This search aims to find the strain along [1-100] under uniaxial stress at which W3Te4Se2 (P3m1) attains a mean nearest-neighbour distance of 2.6639 Å, to within 0.0006 Å, using rev-vdW-DF2 calculations in VASP 6.6.1. Runs were possible at -1.6, -0.8, 0, +0.8 and +1.6 % and at no other settings, which limits the question to these points.

At 0 %, the initial run gives 2.6750 Å.

The value so far was too high. Because stretching a crystal usually moves its atoms apart, the next run used -1.6 %, which gave 2.6638 Å. After two runs, the setting -1.6 % gives 2.6638 Å, which meets the target of 2.6639 Å.